The question is at which pressure the lattice parameter c of Ge11Sn5 (P3m1) reaches 27.184 Å, within 0.020 Å. Calculations with PBEsol in GPAW provide the answer. Only the settings 0, 1, 2 and 3 GPa can be examined, as the runs are restricted to these values.

Starting at 0 GPa, the calculation gives 27.582 Å. Because pressure usually shortens the lattice parameters, a result that is too high points to the side of the range where 1 GPa lies, and the run at that setting gave 27.435 Å.

Drawing a straight line through the last two points suggests a setting of about 2.7 GPa. The calculation at 3 GPa, the nearest possible value, gives 27.174 Å. This is close enough to the target of 27.184 Å, and the search ended after three runs.